The goal is to find, among 13 point defects in crystals that contain silicon, a crystal whose maximum gap near the Fermi level is 4.0 eV to within 0.1 eV. The maximum gap near the Fermi level was computed with PBEsol in GPAW 26.7.0, candidate by candidate. Earlier calculations give the following distance to the site's neighbours for the candidates:

| candidate | crystal structure | defect | mean distance to neighbours (Å) |
|---|---|---|---|
| SiGe | R3m | As-doped, cell of 30 atoms | 2.4372 |
| Si3Ge3As2P4 | – | S-doped, sheet, cell of 36 atoms | 2.3293 |
| SiO2 | P4_12_12 | Bi-doped, cell of 24 atoms | 2.0981 |
| CsSi | I4_1/acd | Rb-doped, cell of 32 atoms | 3.7839 |
| Sr2Ca2SiGe | Pmn2_1 | Y-doped, cell of 24 atoms | 2.9335 |
| Si5Ge2SnC4 | R3 | As-doped, cell of 24 atoms | 2.3544 |
| Ge2SiN4 | Pm | Sb-doped, cell of 28 atoms | 2.0344 |
| Si7Ge | I-42m | P-doped, cell of 32 atoms | 2.3406 |
| Si2GeN4 | P2_1/m | 12.5% Sb | 2.0194 |
| Zn2SiGeP4 | I-4 | B-doped, cell of 32 atoms | 2.0169 |
| Si3Ge5 | Pmm2 | Ga-doped, cell of 32 atoms | 2.4349 |
| Si9Ge5 | R3m | P-doped, cell of 42 atoms | 2.3332 |
| TiSi2O6 | C222 | Sn-doped, cell of 36 atoms | 1.9218 |

Earlier results for point defects in crystals that contain silicon show that a larger distance to the site's neighbours mostly goes with a smaller maximum gap near the Fermi level, so that's a useful guide for picking the next candidate.

1. I started with As-doped SiGe, which gives 0.3 eV.
2. Since the result is below the target, I picked a crystal with a smaller distance to the site's neighbours, Sn-doped TiSi2O6 with 1.9218 Å, and got 3.9 eV.

This one meets the target of 4.0 eV, so the search ends here after two runs.